The question is which of 10 single layers has an ionisation energy of 7.26 eV, within 0.20 eV. We calculate the ionisation energy one candidate at a time, with PBE0@PBE in GPAW 26.7.0. For the structures themselves we relied on a previous relaxation with PBEsol. From earlier calculations we already know the band gap of every candidate. They are collected here.

```json
[
  {"candidate": "TaNbSe2S2I4", "band gap (eV)": 2.907},
  {"candidate": "HfPtSe4", "band gap (eV)": 1.289},
  {"candidate": "YCl3", "band gap (eV)": 7.538},
  {"candidate": "PbI2", "band gap (eV)": 3.930},
  {"candidate": "WMoS4", "band gap (eV)": 3.087},
  {"candidate": "PbCl2", "band gap (eV)": 4.726},
  {"candidate": "MgCl2", "band gap (eV)": 8.245},
  {"candidate": "GeSn2S3", "band gap (eV)": 2.665},
  {"candidate": "LiClO4", "band gap (eV)": 8.826},
  {"candidate": "MoO2", "band gap (eV)": 2.395}
]
```

For single layers, earlier results suggest that where the band gap is larger, the ionisation energy is mostly higher as well. That points us toward the next candidate.

We start with MgCl2, which gives 9.60 eV. Since the value is too high, we pick a candidate with a smaller band gap. That is PbCl2, at 4.726 eV, which yields 8.29 eV. Treating the last two results as lying on a straight line, we expect the target near a band gap of 1.959 eV. We take MoO2, whose band gap of 2.395 eV is closest, and get 7.30 eV. With this crystal the target of 7.26 eV is met, and the search ends after three runs.